Among 12 crystals that contain aluminium, one with a band gap of 0.8 eV within 0.1 eV is sought. Candidates are calculated one after another using LDA in SIESTA. The calculations start from structures that had already been relaxed with rVV10.

The following table gives the known mean atomic mass of every candidate.

```
candidate        mean atomic mass (u)
AlB5N6 (P-62m)                   13.8
AlBAs2 (Amm2)                    46.9
AlB3Sb4 (C2/m)                   68.3
Al5BAsN5 (P3m1)                  24.2
AlBN2 (Cm)                       16.5
AlB2N3 (C2/m)                    15.1
AlB5As6 (P-62m)                  44.2
AlB3P4 (C2/m)                    22.9
AlB2N3 (R32)                     15.1
Al2NCl (P3m1)                    25.9
AlBN2 (Amm2)                     16.5
AlBN2 (Pmma)                     16.5
```

In earlier work on crystals that contain aluminium, crystals with a higher mean atomic mass were mostly found to have a smaller band gap. The search uses this tendency to select candidates.

The first candidate is AlBAs2, with a band gap of 0.6 eV. This is too low, so a crystal with a lower mean atomic mass is taken next: AlB5As6, whose mean atomic mass is 44.2 u. It gives 0.5 eV. Against the expected trend, AlB5As6 gives a result further from the target. The mean atomic mass is evidently not the only factor, and the search goes on. A result below the target calls for a crystal with a lower mean atomic mass. The next candidate, Al2NCl (25.9 u), gives 0.0 eV. Contrary to the guide, the result for Al2NCl lies further from the target. The mean atomic mass alone does not decide the outcome, so the search proceeds. As the result falls short of the target, the next candidate has a lower mean atomic mass. This is AlB2N3 (C2/m), at 15.1 u, which gives 2.9 eV. Following a straight line through the two most recent results leads to a mean atomic mass near 22.9 u. The next candidate is therefore AlB3P4, at 22.9 u, giving 0.0 eV. The value lies below the target. The search therefore moves to AlBN2 (Cm), with a lower mean atomic mass of 16.5 u, and obtains 0.8 eV. With its result inside the tolerance, this crystal is the one sought, and no further candidates are examined.